**Search among films that contain phosphorus for a given ionisation energy**

Which of 10 films that contain phosphorus has an ionisation energy of 5.03 eV within 0.04 eV is determined by PBE+D3(BJ) calculations in CP2K, one candidate at a time. The crystal structures were relaxed beforehand with PBE. Earlier calculations give the band gap of each candidate, listed below.

| candidate | crystal structure | film | band gap (eV) |
|---|---|---|---|
| Tl2AsP(110) | – | 9 Å, P at the surface | 0.352 |
| Al3PN2(110) | Cmc2_1 | 5.0 Å | 1.954 |
| AlGaPN(11-20) | R3m | 7.1 Å | 0.983 |
| Li5Zn7Ag2P7(110) | – | 14 Å, Ag at the surface | 0.585 |
| InP(110) | zinc blende | 4.2 Å | 1.851 |
| AlIn4P5(100) | I-4 | 9.3 Å | 1.059 |
| In2AsP(11-20) | R3m | 4.3 Å | 1.702 |
| Al3B3PN5(11-20) | – | 9 Å, P at the surface | 1.707 |
| Al2AsP(11-20) | R3m | 11.9 Å | 1.142 |
| In2BSb2P(11-20) | P3m1 | 8.4 Å | 0.346 |

The choice is guided by earlier results for films that contain phosphorus: where the band gap is larger, the ionisation energy is mostly higher as well. First, In2BSb2P(11-20) is calculated: 4.53 eV. The result is too low. Next is AlGaPN(11-20), whose band gap is larger (0.983 eV), giving 5.40 eV. The last two results, joined by a straight line, point to a band gap of about 0.712 eV. The nearest candidate left is Li5Zn7Ag2P7(110) (0.585 eV), which gives 4.62 eV. Search outcome: none found. The rule guiding the search, together with the values obtained so far, points to a band gap from 0.585 eV to 0.983 eV. None of the remaining candidates lies in this interval. The nearest value, 5.40 eV, was obtained for AlGaPN(11-20).